Among 9 crystals of three elements, a crystal with a maximum atomic spin moment of 4.94 μB, within 0.20 μB, was sought. Candidates were calculated one after another with r2SCAN+D3(BJ)-ATM in the unnamed plane-wave code.

The following table gives the mean nearest-neighbour distance of the candidates, as found in earlier calculations.

```
candidate          mean nearest-neighbour distance (Å)
Ti3WO8 (Immm)                                     1.96
NaNdS2 (R-3m)                                     2.85
GdZnTl (P6_3/mmc)                                 2.89
MgTiPt2 (P4/mmm)                                  2.74
GaCuO2 (P3m1)                                     1.89
DyZnTl (P6_3/mmc)                                 2.87
VPO4 (Cmcm)                                       1.60
Ir3WO8 (Immm)                                     1.96
Mg4VO5 (I4/m)                                     2.08
```

The choice of candidates followed earlier results for crystals of three elements, in which a larger mean nearest-neighbour distance mostly came with a larger maximum atomic spin moment.

Calculation began with Mg4VO5, whose maximum atomic spin moment came out at 2.35 μB.

Since the value was below the target, the search moved to a larger mean nearest-neighbour distance with NaNdS2, at 2.85 Å, which gave 3.00 μB.

The value lay below the target. GdZnTl, with a larger mean nearest-neighbour distance of 2.89 Å, was calculated next and gave 7.27 μB.

The result exceeded the target, and DyZnTl, whose mean nearest-neighbour distance was 2.87 Å, was chosen for its smaller mean nearest-neighbour distance. It gave 4.92 μB.

With this result, the crystal that had been sought was found after four runs.